To locate the pressure that brings the lattice parameter c of SnC (P6_3mc) to 17.1918 Å (tolerance 0.0300 Å), we carried out a series of CHGNet 0.3.0+D3(BJ) calculations with the chgnet package. Calculations are available only at the following settings: 0, 3, 6 and 12 GPa.

We began at 0 GPa, which yields 17.5143 Å. It is known that pressure usually shortens the lattice parameters. As the value so far was too high, the search moved to 3 GPa, where the result was 17.3549 Å.

The straight line through the last two points meets the target at roughly 6.1 GPa. We therefore ran 6 GPa, the nearest available setting, and obtained 17.2767 Å. A straight line through the last two runs reaches the target at about 9.3 GPa. The nearest available setting, 12 GPa, gives 17.1454 Å. The search ends without a setting that meets the tolerance. The target of 17.1918 Å falls between the results obtained at 6 GPa and 12 GPa, which are adjacent among the available settings. The nearest value, 17.1454 Å, belongs to 12 GPa. A straight line between the two results would reach the target at about 9.9 GPa.